Search over biaxial strain in the (001) plane for a target strain normal to the plane of BaSe (rock salt)

For BaSe (rock salt), the biaxial strain in the (001) plane is varied until the strain normal to the plane comes to 0.291 % within 0.030 %. Method: r2SCAN+D4, program: VASP 6.6.1. Only the settings -1, -0.5, +0.5 and +1 % are available for calculation.

The search begins at +1 %, which gives -0.303 %. The value so far is too low. Since a crystal that is stretched in a plane usually gets thinner across it, the next setting was taken on the side this indicates: -0.5 %, which gave 0.157 %. The linear estimate is about -0.94 %. Nearest setting: -1 %. Result: 0.307 %. This falls within the tolerance, so no further settings were tried.